Question: which of 12 crystals of space group Pmm2 has a Young's modulus of 178 GPa, within 10 GPa? The Young's modulus is calculated for one candidate at a time, with PET-OMat-S in UPET. Listed here: volume per atom for every candidate, taken from earlier calculations.

```
candidate    volume per atom (Å³)
TiTaV2Si4                  14.415
InAg6Sn                    19.764
Hf3Nb5N8                   11.188
CuIrMo2                    14.454
Cu3Ag3Bi2                  19.030
V3Cr3Ga2                   12.888
Hf3W5N8                    10.690
Al6As4PN                   20.389
CrMoN2                      9.173
Ga3In2TlSb6                33.613
Al3BAsP3                   18.981
Mn2Ni4PdPt                 12.586
```

Choice of candidate uses a trend from earlier results: among crystals of space group Pmm2, those with a larger volume per atom mostly have a lower Young's modulus.

1. For InAg6Sn, taken first, the Young's modulus is 42 GPa.
2. The result lies below the target. The next candidate therefore has a smaller volume per atom: V3Cr3Ga2, at 12.888 Å³, which gives 183 GPa.

Match found. The search ends with this crystal.